### Finding a crystal among crystals of two elements that has the wanted minimum direct gap

To find a minimum direct gap of 1.7 eV within 0.2 eV among 16 crystals of two elements, we calculated the candidates one at a time with HSE06 in VASP.

Here is the formation energy for each candidate, taken from earlier calculations.

| candidate | formation energy (eV/atom) |
|---|---|
| Ta2O5 (Cmmm) | -2.96 |
| ZnP2 (Pna2_1) | -0.31 |
| ZnS (P3m1) | -0.94 |
| SiSn (P-3m1) | 0.14 |
| MgS (P4_2/mnm) | -1.53 |
| In2S3 (R-3c) | -0.62 |
| HgS (wurtzite) | -0.21 |
| In3Ru (P4_2/mnm) | -0.29 |
| HfO2 (Pnma) | -3.62 |
| CaO (rock salt) | -3.03 |
| Ag3P (ReO3 type) | 0.11 |
| InSb (wurtzite) | -0.22 |
| SnS2 (I-42d) | -0.36 |
| Cu3P (ReO3 type) | 0.07 |
| In2S3 (Cc) | -0.65 |
| Na3P (ReO3 type) | -0.26 |

In earlier results for crystals of two elements, the ones with a higher formation energy have mostly had a smaller minimum direct gap. We use this to pick the next candidate.

Starting with HgS, we get 0.5 eV. Since that is too low, we pick ZnS, whose formation energy is lower at -0.94 eV/atom. Its result is 3.3 eV. The last two results, joined by a straight line, point to a formation energy near -0.52 eV/atom. Of the remaining crystals, In2S3 (R-3c) fits best (-0.62 eV/atom). Its result is 1.7 eV. So this is the crystal we were looking for.